Our task is to find, among 14 crystals that contain silicon, a crystal whose volume per atom equals 14.89 Å³ within 0.70 Å³. Calculations with MS0 in VASP 6.6.1 are carried out for one candidate at a time.

Each candidate's mean atomic mass is known already, and the table below lists it.

```
candidate   structure  mean atomic mass (u)
Si5Sn2C          Cmm2                  48.7
Sr2SiGeO6       Fm-3m                  37.2
Si4CN3           Cmmm                  20.8
HfCo2Si2       I4/mmm                  70.5
CrSi2          P6_222                  36.1
VWSiC            Pmm2                  68.7
BaSi2          P6/mmm                  64.5
ZrNiSi4          R-3m                  43.7
BaSi2       CdI2 type                  64.5
SiSnPb2Sb4        I-4                 131.0
SiO2           rutile                  20.0
Si5Sn2Pb         Cmm2                  73.1
NiPdSi4        P4/mmm                  46.2
WSi2           I4/mmm                  80.0
```

Earlier results for crystals that contain silicon show that those with a higher mean atomic mass mostly have a larger volume per atom as well. This guides the choice of the next candidate.

The search starts at Si5Sn2Pb, whose calculated volume per atom is 25.42 Å³.

This is too high, so a crystal with a lower mean atomic mass is taken next: CrSi2, with a mean atomic mass of 36.1 u. It gives 11.63 Å³.

Joining the last two results by a straight line, we expect the target at a mean atomic mass of roughly 44.8 u. Among the candidates left, ZrNiSi4 (43.7 u) is nearest, and its result is 15.57 Å³.

This crystal is therefore the one sought, and the search ends here.